**Tuning the density of Al6Sb5As (Pm) by strain along [100] under uniaxial stress**

The question is at which strain along [100] under uniaxial stress the density of Al6Sb5As (Pm) equals 4.09 g/cm³, to within 0.01 g/cm³. It is answered by PET-MAD-S 1.6 calculations carried out in UPET. Runs are available only at the following settings: -3, -1.5, 0, +1.5 and +3 %.

At 0 %, the calculated value is 4.12 g/cm³. Because stretching a crystal usually lowers its density, and the value obtained so far is too high, the search moves to +3 %. This run gives 4.06 g/cm³. A straight line through the last two runs reaches the target at about +1.5 %. The nearest available setting is +1.5 %, which gives 4.09 g/cm³. This is within the tolerance, and the search ends.